## Screening crystals that contain silicon for a wanted minimum direct gap

Which of these 12 crystals that contain silicon has a minimum direct gap of 6.20 eV, to within 0.30 eV? We work through them one at a time with PBE0@PBE in GPAW. Before these calculations, all structures had been relaxed with r2SCAN. Each candidate's mean atomic mass is known in advance and given below.

```
candidate	structure	mean atomic mass (u)
ZrSiC2	R3m	35.8
Si2GeN4	Imma	26.4
Si2Ge	Imm2	42.9
Si3Ge	Cmcm	39.2
ZrSi3Ge2N8	C2	30.9
Li2SiO3	Cmc2_1	15.0
ZrSi2GeO8	P3m1	29.0
HfSi3Ge2N8	C2	37.1
SiGeO4	I4_1md	27.5
LiSi2N3	Cmc2_1	17.5
SiGe	P-3m1	50.4
Sr2Si	antifluorite	67.8
```

To pick candidates we lean on earlier results for crystals that contain silicon: those with a higher mean atomic mass mostly have a smaller minimum direct gap.

1. We start with Si2Ge, which gives 2.28 eV.
2. Below target, so we go to LiSi2N3, whose mean atomic mass is lower at 17.5 u. Result: 7.79 eV.
3. Fitting a straight line to the last two results gives an estimated mean atomic mass of 24.8 u. Si2GeN4, at 26.4 u, is the best match left. It yields 3.88 eV.

Closing this search with no result. The mean atomic mass we need lies between 17.5 u and 26.4 u, judging from the results and from the rule we used to choose candidates. There is no candidate left untried in that range. Our best result was 7.79 eV, obtained for LiSi2N3.